This search asks which of 12 crystals of space group C2/c has a Debye temperature of 398.72 K, within 10.00 K. We calculate the Debye temperature with PBEsol in the unnamed code, one candidate at a time.

Earlier calculations supply these values of the mean nearest-neighbour distance for the candidates:

\begin{tabular}{lr}
\hline
candidate & mean nearest-neighbour distance (Å) \\
\hline
LaNbSe4 & 2.5919 \\
SrCoGe2O6 & 1.8562 \\
LuBiO4 & 2.0931 \\
Sn3TeSe2 & 2.9781 \\
Sr3Si2P4 & 2.5083 \\
NaMgBO3 & 1.6837 \\
MgTeH2O5 & 1.5523 \\
AlInSe2 & 2.5862 \\
Na2Al3AgO6 & 2.0391 \\
LaBiO4 & 2.1286 \\
LaNbS4 & 2.4555 \\
LaNbO4 & 1.9732 \\
\hline
\end{tabular}

The search draws on a trend from earlier results: crystals of space group C2/c with a larger mean nearest-neighbour distance mostly have a lower Debye temperature. First, we calculate Na2Al3AgO6 and obtain 604.69 K. The result exceeds the target. We pick AlInSe2, with a larger mean nearest-neighbour distance of 2.5862 Å, and obtain 182.45 K. A linear estimate through the last two results gives a mean nearest-neighbour distance of about 2.3060 Å for the target. LaNbS4, at 2.4555 Å, comes closest among those left and yields 293.91 K. Too low, so we choose LuBiO4, whose mean nearest-neighbour distance is smaller at 2.0931 Å. Its result is 346.84 K. The results so far and the search rule suggest that the wanted crystal should have a mean nearest-neighbour distance between 2.0391 Å and 2.0931 Å. No untried candidate falls in this range, so the search stops here. Across four runs, the closest value is 346.84 K, for LuBiO4.